**Memo: biaxial strain in the (001) plane needed to reach a target in-plane stress for CaVAsO6 (Cm)**

To find the biaxial strain in the (001) plane that brings the in-plane stress of CaVAsO6 (Cm) to 0.422 GPa (within 0.080 GPa), a series of PBEsol calculations was run in Quantum ESPRESSO 7.5. Only the following settings can be checked: -1, -0.5, +0.5 and +1 %.

At +1 %, the starting point, the result is 0.739 GPa. At this stage the value is too high. Given that more stretching needs more tensile stress, -0.5 % is the setting to try. It returns -0.407 GPa. On a linear estimate the target lies at about +0.59 %. Running at the nearest available setting, +0.5 %, yields 0.374 GPa. Since this is within tolerance, the search ends after three runs.